Question: which of 12 crystals that contain chlorine has a formation energy of -1.359 eV/atom, within 0.060 eV/atom? We calculate the formation energy with rVV10 in the unnamed plane-wave code, one candidate at a time. From earlier calculations, the volume per atom of each candidate is already known:

| candidate | volume per atom (Å³) |
|---|---|
| MnZnCl4 (C2/m) | 22.202 |
| NiIClO8 (R3) | 14.191 |
| AuBiNCl (R3m) | 22.010 |
| Co2CCl2 (P-3m1) | 13.935 |
| Cu2ReCl6 (R-3) | 21.869 |
| TiCoCl6 (R3) | 22.824 |
| PdIClO8 (R3) | 14.810 |
| Pb4NClF4 (Cm) | 22.349 |
| PtIClO8 (R3) | 14.808 |
| Na2ReCl6 (R-3) | 24.218 |
| MnNiBr2Cl2 (C2/m) | 23.647 |
| MgMnBr2Cl2 (C2/m) | 25.084 |

Among crystals that contain chlorine, a larger volume per atom has mostly gone with a lower formation energy in earlier results, so the search uses that.

Co2CCl2 first. Its formation energy is -0.134 eV/atom. Too high, so we go to a larger volume per atom: Cu2ReCl6 (21.869 Å³), which gives -0.713 eV/atom. Above target. Next is MgMnBr2Cl2, with a larger volume per atom of 25.084 Å³. Result: -1.525 eV/atom. A linear estimate puts the required volume per atom at about 24.427 Å³. Among the remaining crystals Na2ReCl6, at 24.218 Å³, is nearest. Its result is -1.352 eV/atom. That fits, so the search stops with this crystal after four runs.